At what biaxial strain in the (10-10) plane does Pb2SeS (R-3m) attain a minimum direct gap of 0.504 eV, to within 0.005 eV? Calculations with PBE in Quantum ESPRESSO are used to answer this. Within this study, a crystal can be evaluated at -1.2, 0, +1.2 and +2.4 % only.

At 0 %, the initial calculation yields 0.468 eV. The value is too low. Since one run alone does not indicate the direction, a further calculation is performed at +2.4 %. It yields 0.516 eV. Between 0 % and +2.4 % the target must be crossed. The next calculation is accordingly placed at +1.2 % and gives 0.493 eV. The adjacent settings +1.2 % and +2.4 % enclose the target of 0.504 eV between their results, and no further setting lies between them. Neither result is within the tolerance. The closest result is that of +1.2 %, 0.493 eV, and a straight line between the two reaches the target near +1.8 %.